The aim was a lattice thermal conductivity at 300 K of 12.6 W/(m K) for Li2S (antifluorite), with a tolerance of 0.1 W/(m K), reached by varying the strain along [111] under uniaxial stress. All runs were done in UPET at the PET-OMAD-S level. Runs were available for -3, -2, -1 and 0 %, and only for these.

Starting at 0 %, the calculation returned 11.9 W/(m K). The first run used a setting at one end of the range and gave a value that was too low. The search therefore moved to the only side left and tried -1 %, which gave 12.3 W/(m K). The straight line through the last two points crossed the target at about -1.7 %. At -2 %, the nearest setting, the result was 12.6 W/(m K). This lay close enough to 12.6 W/(m K), and the search was ended after three runs.